# Searching crystals of space group Pmmm for a given Young's modulus

Candidates: 12 crystals of space group Pmmm. Target Young's modulus: 321 GPa, within 4 GPa. Method: SevenNet-0 in SevenNet 0.13.0, one candidate at a time. Earlier calculations give the mean nearest-neighbour distance of each candidate:

| candidate | mean nearest-neighbour distance (Å) |
|---|---|
| FeCoNiPt | 2.557 |
| Pb4Te3Se | 3.207 |
| FeNiPdPt | 2.642 |
| BaSrTiNbO6 | 2.191 |
| Fe2PdPt | 2.671 |
| Ti2NClF2 | 2.096 |
| FeCoNiPd | 2.531 |
| BaSrZrNbO6 | 2.240 |
| MnFe2Ni | 2.483 |
| HfSi2GeO8 | 1.844 |
| Mn2Fe4CoNi | 2.456 |
| BaSrHfNbO6 | 2.238 |

Among crystals of space group Pmmm, a larger mean nearest-neighbour distance mostly goes with a lower Young's modulus. Earlier results show this. The choice of candidate follows it.

The search starts with BaSrZrNbO6. The result is 153 GPa. The value lies below the target. A candidate with a smaller mean nearest-neighbour distance is needed. HfSi2GeO8, at 1.844 Å, gives 324 GPa. This crystal meets the target of 321 GPa. The search stops.